# Which pressure gives ZrSi2O6 (C222) the wanted volume per atom

At which pressure does the volume per atom of ZrSi2O6 (C222) reach 16.327 Å³, within 0.050 Å³? We answer this with r2SCAN calculations in VASP. Only the settings 0, 1.5, 3, 4.5 and 6 GPa are available for runs.

At 6 GPa, the first calculation yields 16.090 Å³. So far the result is too low. We know that pressure lowers the volume per atom. This points to 3 GPa as the next setting, which gives 16.584 Å³. From the last two runs, a linear estimate gives roughly 4.6 GPa. The nearest setting is 4.5 GPa, with a result of 16.340 Å³. The deviation from the target of 16.327 Å³ is within the tolerance, so no further runs are needed.

The table below lists all runs described above, in the order in which they were made.

| pressure (GPa) | volume per atom (Å³) |
|---|---|
| 6 | 16.090 |
| 3 | 16.584 |
| 4.5 | 16.340 |